## The mean nearest-neighbour distance of Cd3HgTe4 (P-43m) as a function of pressure

Calculations with PBEsol, done in CP2K, are used to find the pressure at which the mean nearest-neighbour distance of Cd3HgTe4 (P-43m) comes to 2.769 Å, within a tolerance of 0.007 Å. For reference, the available settings are 0, 2, 4 and 8 GPa, and no others.

We begin at 0 GPa, which gives 2.831 Å. It is known that pressure usually brings the atoms closer together. With the current value too high, the next setting to try is 2 GPa, which yields 2.790 Å.

The target is still ahead in the same direction. A run at 4 GPa gives 2.756 Å. Between 2 GPa and 4 GPa, two adjacent settings, the result passes the target of 2.769 Å without landing within the tolerance. The nearer one is 4 GPa, which gives 2.756 Å. A linear estimate places the target at about 3.2 GPa.